Calculations with MACE-MPA-0 in MACE 0.3.16 are used to find the pressure at which TaAgRu2 (Heusler) has a lattice parameter a of 6.18 Å. A deviation of up to 0.01 Å is accepted. Runs can only be done at 0, 5, 10, 15 and 20 GPa.

The search starts at 0 GPa. The result is 6.31 Å. The current result is too high, and pressure usually shortens the lattice parameters. The search therefore continues with 5 GPa, which gives 6.26 Å. A linear estimate from the last two runs points to about 13.0 GPa. The closest setting on offer is 15 GPa. It gives 6.19 Å. That meets the target within the tolerance, so the search finishes with three runs.